The aim is to find, among 15 films that contain tungsten, one with a surface energy of 2.21 J/m² to within 0.07 J/m². I compute the surface energy for one candidate at a time using PBEsol in VASP. For each candidate, earlier calculations provide the mean nearest-neighbour distance, which I list below.

```
candidate       crystal structure    film  mean nearest-neighbour distance (Å)
Nb2WMo2(100)                 C2/m  13.0 Å                                2.657
CuPt2W(110)                P4/mmm   7.8 Å                                2.645
WMo2(10-10)             CdI2 type   3.8 Å                                2.441
WMoSi4(100)                  C2/m   4.0 Å                                2.509
ZnWO4(001)                   P2/c   7.4 Å                                1.857
WAs(110)                   I4_1md   5.9 Å                                2.514
WMoN(100)                   I-4m2   8.5 Å                                2.071
W3Mo2Si10(010)               Fmmm   7.8 Å                                2.532
WMo(110)                CsCl type  11.1 Å                                2.663
AgW3(111)              Cu3Au type   9.2 Å                                2.708
W3Si5Ge(010)                   Cm   9.1 Å                                2.528
IrWO4(100)                   Cmmm   6.5 Å                                1.925
WSi2(110)                  I4/mmm  13.6 Å                                2.542
W2Mo(001)                    Fmmm   6.7 Å                                2.664
NbW(010)                     Cmme   6.8 Å                                2.727
```

Earlier results for films that contain tungsten show that those with a larger mean nearest-neighbour distance mostly have a higher surface energy. I use this trend to guide the choice of the next candidate. For the first candidate, AgW3(111), the calculation gives 2.71 J/m². Too high. A crystal with a smaller mean nearest-neighbour distance comes next, namely WMoSi4(100) at 2.509 Å, which gives 2.50 J/m². Since the value is too high, the next candidate should have a smaller mean nearest-neighbour distance. I take WMo2(10-10) (2.441 Å), which yields 3.31 J/m². The result for WMo2(10-10) moved away from the target, against the rule of thumb, so the mean nearest-neighbour distance is not all that matters. With the result above the target, I move to IrWO4(100), whose mean nearest-neighbour distance of 1.925 Å is smaller. The calculation gives 1.61 J/m². From a linear estimate based on the last two results, I expect the target near a mean nearest-neighbour distance of 2.107 Å. The nearest remaining candidate is WMoN(100), at 2.071 Å, which yields 2.26 J/m². I therefore take this crystal as the one I was looking for, since its result meets the target within the tolerance. In total I made five runs.